**Tuning the electron affinity of ZnSe (wurtzite) by thickness of a film with (10-10) faces**

The aim is to find the thickness of a film with (10-10) faces that brings the electron affinity of ZnSe (wurtzite) to 3.8 eV, within 0.1 eV. Each run is a WC calculation in GPAW. These calculations start from structures that had already been relaxed with PBEsol. For reference, the available settings are 3.4, 6.9, 10.3 and 13.8 Å, and no others.

We begin at 10.3 Å, which gives 4.0 eV.

With the value too high and only one point so far, we add a run at 6.9 Å, which gives 3.8 eV.

The value is now close enough to 3.8 eV, and the search ends after two runs.